The aim here is to find the biaxial strain in the (0001) plane at which the mean nearest-neighbour distance of Zn3SeS2 (P3m1) equals 2.378 Å to within 0.001 Å. The calculations use PET-OMat-S as implemented in UPET 0.3.1. Calculations are available only at -1, 0, +1 and +2 %.

The search starts at +2 %, where the result is 2.393 Å.

It is known that stretching a crystal usually moves its atoms apart. Given a result that is too high, the search continued with 0 %, which gave 2.382 Å.

A straight line through the last two runs reaches the target at about -0.7 %. The nearest available setting is -1 %, which gives 2.376 Å.

The search ends without a suitable setting. The target 2.378 Å lies between the results for the neighbouring settings -1 % and 0 %, but neither falls within the tolerance. The closest is -1 %, with 2.376 Å, and a straight line between the two results reaches the target at about -0.7 %.

All runs described in this section are collected in the following table, in the order in which they were performed.

```
strain (%)  mean nearest-neighbour distance (Å)
2                                         2.393
0                                         2.382
-1                                        2.376
```